The target is a mean nearest-neighbour distance of 2.157 Å for Ba2TiSnO6 (Fm-3m), with a tolerance of 0.002 Å. The setting varied is the pressure. Each run uses rigid-ion Morse in LAMMPS. Calculations could be carried out at 0, 2, 4, 6 and 8 GPa and at no other settings.

At 2 GPa, the calculation yields 2.166 Å. The value obtained so far is too high. Since pressure usually brings the atoms closer together, the search moves to 4 GPa. This run gives 2.157 Å. This is close enough to the target value of 2.157 Å. The search therefore ends.